The question is at which pressure the volume per atom of MgAu (CsCl type) reaches 16.65 Å³, within 0.09 Å³, and PBE calculations in GPAW are used to find it. The choice is restricted to 0, 4, 8 and 12 GPa, since those are the only settings at which runs can be made.

At 4 GPa, the first result is 17.30 Å³. Because pressure lowers the volume per atom, a result that is too high points toward 8 GPa. Running that setting gives 16.68 Å³. The result is within the tolerance, which ends the search after two runs.